### Pressure needed to reach a target mean nearest-neighbour distance for LaAlO3 (cubic perovskite)

For LaAlO3 (cubic perovskite), runs with PBE+D4+SOC in VASP search for the pressure that brings the mean nearest-neighbour distance to 2.012 Å, within 0.002 Å. At settings other than 0, 3, 6, 9 and 12 GPa, no runs can be done.

With 0 GPa as the starting point, the value is 2.049 Å.
So far the result is too high. Because pressure usually brings the atoms closer together, the search turns to 6 GPa. The run there gives 2.030 Å.
By a linear estimate, the target lies at about 11.7 GPa. Running at the nearest setting, 12 GPa, yields 2.013 Å.
The target of 2.012 Å is met within the tolerance, and the search is complete after three runs.

Each run named in the text is listed here, earliest first.

\begin{tabular}{lr}
\hline
pressure (GPa) & mean nearest-neighbour distance (Å) \\
\hline
0 & 2.049 \\
6 & 2.030 \\
12 & 2.013 \\
\hline
\end{tabular}